## A target surface energy among films that contain sulfur

We have 10 films that contain sulfur and want one whose surface energy is 1.29 J/m², plus or minus 0.02 J/m². One candidate at a time, we calculate it with r2SCAN+rVV10 in the unnamed code. Earlier calculations give us the mean nearest-neighbour distance for each candidate. They are collected here:

| candidate | crystal structure | film | mean nearest-neighbour distance (Å) |
|---|---|---|---|
| CuSbS2(100) | Pnma | 12.0 Å | 2.3328 |
| Pb7SeS6(110) | C2/m | 8.3 Å | 2.7107 |
| GaAg2BS4(100) | I-4 | 11.0 Å | 2.1199 |
| CdS(11-20) | wurtzite | 10.3 Å | 2.4921 |
| LiNiSO(11-20) | P3m1 | 7.5 Å | 1.9366 |
| Mg2AlAgS4(100) | I-42m | 11.3 Å | 2.2990 |
| Bi2SO2(100) | Pnnm | 7.6 Å | 2.2727 |
| MgCdS2(11-20) | P3m1 | 10.2 Å | 2.4306 |
| SnPbSeS(11-20) | R3m | 8.5 Å | 2.6856 |
| InAgS2(010) | Pna2_1 | 8.2 Å | 2.4426 |

For films that contain sulfur, the mean nearest-neighbour distance and the surface energy have mostly moved in opposite directions in earlier results: a larger mean nearest-neighbour distance, a lower surface energy. That tells us where to look next.

Let's begin with SnPbSeS(11-20). Its surface energy is 0.33 J/m².

We're under the target, so the next candidate should have a smaller mean nearest-neighbour distance. LiNiSO(11-20) has 1.9366 Å, and it comes out at 1.30 J/m².

This is close enough to the target of 1.29 J/m², so the search can stop with this crystal.